Matching a wanted density within crystals of space group P6_3/mmc that contain antimony

Which of 14 crystals of space group P6_3/mmc that contain antimony has a density of 2.28 g/cm³, within 0.20 g/cm³? We answer this one candidate at a time. Each calculation uses PET-OMat-S in UPET 0.3.1.

For every candidate, the mean atomic mass is already known. It is listed below.

| candidate | mean atomic mass (u) |
|---|---|
| Rb3Sb | 95 |
| GdCuSb | 114 |
| SrCuSb | 91 |
| Ni3Sb | 74 |
| ScSb | 83 |
| K3Sb | 60 |
| Ti3Sb | 66 |
| Ba2Mn2Sb2O | 92 |
| Li3Sb | 36 |
| Na3Sb | 48 |
| SiSb | 75 |
| NaSb | 72 |
| CaCuSb | 75 |
| PdSb | 114 |

Among crystals of space group P6_3/mmc that contain antimony, a higher mean atomic mass mostly goes with a higher density. Earlier results show this. We use it to pick the next candidate. We start with Ba2Mn2Sb2O. The result is 5.25 g/cm³. Too high. The next candidate needs a lower mean atomic mass. We take K3Sb, at 60 u. The result is 2.24 g/cm³. This matches the target of 2.28 g/cm³. The crystal sought is found after two runs.